# Tuning the volume per atom of ScInN2 (C2/m) by biaxial strain in the (001) plane

Question: at which biaxial strain in the (001) plane does the volume per atom of ScInN2 (C2/m) reach 12.17 Å³, within 0.02 Å³? Calculations with PET-MAD-S 1.6 in UPET answer it. The calculations can be done at -0.8, 0, +0.8 and +1.6 % and at no other setting.

At 0 %, the first run gives 11.94 Å³. Because stretching a crystal usually gives it more volume and the current value is too low, the next setting to try is +0.8 %. This yields 12.06 Å³. Draw a straight line through the last two results. It meets the target at roughly +1.53 %. Next run: +1.6 %, giving 12.18 Å³. The result is close enough to the target 12.17 Å³. No further run is needed.